Which of 10 sheets that contain selenium has an ionisation energy of 4.67 eV, within 0.04 eV? We calculate the ionisation energy for one candidate at a time, with r2SCAN in GPAW. The structures used here had been relaxed with rev-vdW-DF2.

Earlier calculations have already provided the band gap of every candidate:

\begin{tabular}{lrr}
\hline
candidate & form & band gap (eV) \\
\hline
WSe2 & turned 180°, Se over a hollow & 1.62 \\
WTeSe & 4 layers & 0.39 \\
PtSe2 & 2 layers & 0.49 \\
Ge2TeSe & single layer & 0.65 \\
GeSe & 3 layers & 1.09 \\
Ge4Se3S & single layer & 1.44 \\
WMoTe2Se2 & 2 layers & 1.13 \\
Ge2SeS & 2 layers & 1.38 \\
Pb2TeSe & single layer & 1.14 \\
GaSe & 2 layers & 1.94 \\
\hline
\end{tabular}

Earlier results for sheets that contain selenium show that those with a larger band gap mostly have a higher ionisation energy. This guides the choice. Starting with Ge2TeSe, we obtain an ionisation energy of 4.35 eV. Below target. The next candidate, GeSe, has a larger band gap of 1.09 eV and gives 4.69 eV. This crystal is therefore the one looked for. Search complete after two runs.